The biaxial strain in the (110) plane is sought at which the density of LaNiBN (P4/nmm) comes to 7.161 g/cm³ (tolerance 0.010 g/cm³). Method: PBEsol in the unnamed code. The search is restricted to the settings 0, +0.8, +1.6 and +2.4 %.

At +0.8 %: 7.230 g/cm³.

Because stretching a crystal usually lowers its density, a value that is too high calls for +2.4 %. Result: 7.077 g/cm³.

A linear estimate puts the target at about +1.52 %, so +1.6 % is next and gives 7.154 g/cm³.

This is within the tolerance of the target, so the search ends.

Here are the runs in the order they were carried out.

\begin{tabular}{lr}
\hline
strain (\%) & density (g/cm³) \\
\hline
0.8 & 7.230 \\
2.4 & 7.077 \\
1.6 & 7.154 \\
\hline
\end{tabular}